Given 12 crystals of two elements, we look for one whose mean nearest-neighbour distance equals 3.01 Å within 0.06 Å, calculating candidates one by one with PBEsol in GPAW 26.7.0. The candidates and their known mean atomic masses:

| candidate | mean atomic mass (u) |
|---|---|
| AgBi2 (I4/mmm) | 175 |
| NbO2 (I4_1/amd) | 42 |
| In2Au (antifluorite) | 142 |
| Te4Se5 (P1) | 101 |
| SiN2 (Pa-3) | 19 |
| VW (I4_1/amd) | 117 |
| CO2 (P6_3/mmc) | 15 |
| Hf3Nb2 (P3m1) | 144 |
| SiSn (I2_12_12_1) | 73 |
| Ge5C3 (P-43m) | 50 |
| SnC7 (Cm) | 25 |
| InSb (WC type) | 118 |

The choice is guided by a trend seen in earlier results for crystals of two elements: a higher mean atomic mass mostly comes with a larger mean nearest-neighbour distance.

A first calculation, for In2Au, yields a mean nearest-neighbour distance of 2.83 Å.

This is too low, so a crystal with a higher mean atomic mass is tried next: Hf3Nb2, whose mean atomic mass is 144 u. It gives 3.02 Å.

The search therefore ends with this crystal.